Dependence of the density of GaAs (zinc blende) on the share of As replaced by N

At what share of As replaced by N does the density of GaAs (zinc blende) come to 5.515 g/cm³, within 0.040 g/cm³? To find out, calculations were run with PET-OMAD-S in UPET 0.3.1. Calculations are available only at the settings 0, 25, 50, 75 and 100 %.

A first calculation at 75 % gives a value of 5.937 g/cm³.
The value is above the target, and one result alone does not indicate the direction to go. A second run at 25 % gives 5.539 g/cm³.
Since this value is within the tolerance of the target value, no further runs are needed.